### Ca4Al6O13 (I-43m): choice of share of Ca replaced by Sr for a target density

Rigid-ion Morse calculations in LAMMPS 22 Jul 2025 are used to find the share of Ca replaced by Sr that gives Ca4Al6O13 (I-43m) a density of 3.22 g/cm³. A result within 0.03 g/cm³ counts as a match. The choice of setting is limited to 0, 25, 50, 75 and 100 %.

The first calculation is done at 25 %. It gives 2.79 g/cm³.

The value lies below the target. A second point is needed. At 75 %, the result is 3.09 g/cm³.

A straight line through the last two runs reaches the target at about 97 %. The nearest available setting is 100 %. It gives 3.21 g/cm³.

The result meets the target within the tolerance. No further runs are needed.